# Screening crystals that contain fluorine for a specified band gap

The question in this section is which of 13 crystals that contain fluorine has a band gap of 1.9 eV, to within 0.3 eV. The band gap was calculated one candidate at a time with PBEsol in GPAW 26.7.0.

The table below lists the formation energy of each candidate, taken from earlier calculations.

```
candidate                  formation energy (eV/atom)
CsAgF3 (I4/mcm)                                 -1.87
CaHgF4 (P4/mmm)                                 -2.70
KAlF4 (P4/mbm)                                  -3.33
Rb2KVF6 (Fm-3m)                                 -2.85
PbF2 (Pnma)                                     -2.31
AgBiF4 (Pmn2_1)                                 -1.89
Mg2ScSe3F (P-6m2)                               -1.80
KAsF6 (R-3)                                     -2.42
CaF2 (fluorite)                                 -3.94
MgHgF3 (cubic perovskite)                       -2.39
VInTl2F6 (Fm-3m)                                -2.09
Mg2Hg2OF6 (Pmmn)                                -2.30
Tl4AsF (R-3m)                                   -0.41
```

In earlier results for crystals that contain fluorine, the formation energy and the band gap mostly move in opposite directions, with a higher formation energy going with a smaller band gap, and this guided the choice. I began with CaF2, which gives 7.2 eV. The value is above the target, so the next candidate has a higher formation energy. This is Mg2Hg2OF6 (-2.30 eV/atom), which gives 2.0 eV. The result is within the tolerance of the target, which means this is the crystal being looked for. The search took two runs.